# Tuning the volume per atom of Ni2Pd3PtSi3 (Amm2) by biaxial strain in the (001) plane

Aim: find the biaxial strain in the (001) plane at which Ni2Pd3PtSi3 (Amm2) has a volume per atom of 13.124 Å³ (tolerance 0.010 Å³). Method: PBEsol, run in Quantum ESPRESSO. Only -0.75, 0, +0.75 and +1.5 % can be run, and nothing else is available.

First run at 0 %: 12.973 Å³.
+0.75 % next, because the value is too low and stretching a crystal usually gives it more volume. Result: 13.049 Å³.
Drawing a straight line through the last two points puts the target near +1.49 %. The closest setting on offer is +1.5 %. Result: 13.127 Å³.
This is close enough to 13.124 Å³, so the search ends here, after three runs.

All runs described above are listed below in the order in which they were made.

```
strain (%)  volume per atom (Å³)
0                         12.973
0.75                      13.049
1.5                       13.127
```